### Setting the density of SnO2 (rutile) by adjusting the biaxial strain in the (100) plane

The task is to find the biaxial strain in the (100) plane that brings the density of SnO2 (rutile) to 6.85 g/cm³ within 0.01 g/cm³. I use PET-OMat-S+D3(BJ) in UPET for each run. The settings available to me are -3.6, -2.4, -1.2 and 0 %, and nothing in between.

My first calculation is at 0 %, and the result is 6.72 g/cm³. So far the value is too low. From physics, stretching a crystal usually lowers its density. I therefore continue with -2.4 %, and the result is 6.85 g/cm³. That is close enough to the target of 6.85 g/cm³, and I stop.